# Matching a wanted effective hole mass within a set of crystals of four elements

Among 11 crystals of four elements, one with an effective hole mass of 0.34 mₑ, within 0.05 mₑ, is sought. Calculations with RPBE in SIESTA 5.4.2 are run one candidate at a time. Relaxation of the structures was done earlier, with LDA.

The band gap of every candidate is known from earlier calculations. We list them below.

| candidate | structure | band gap (eV) |
|---|---|---|
| Sc3AlInN5 | I4mm | 0.34 |
| BaCaHf2O6 | Pm | 3.55 |
| Al2Ga2InAs5 | Imm2 | 1.18 |
| BaCaTi2O6 | Pm | 2.12 |
| YScAl2N4 | I-4m2 | 1.01 |
| Rb4CaCd3Cl12 | Im-3m | 3.19 |
| NaNbAg2S4 | I-42m | 0.82 |
| YSc2AlN4 | I-4m2 | 0.39 |
| SnPbBi2O6 | R3 | 2.17 |
| BaCaZr2O6 | Pm | 3.11 |
| ScGaIn2O6 | R3 | 2.79 |

Among crystals of four elements, a larger band gap mostly goes with a larger effective hole mass. This follows from earlier results and guides the search.

SnPbBi2O6 is the first candidate. It gives 1.30 mₑ. The value exceeds the target. YSc2AlN4, whose band gap is smaller at 0.39 eV, is calculated next. It gives 0.33 mₑ. This crystal is the one we looked for. The search ends here.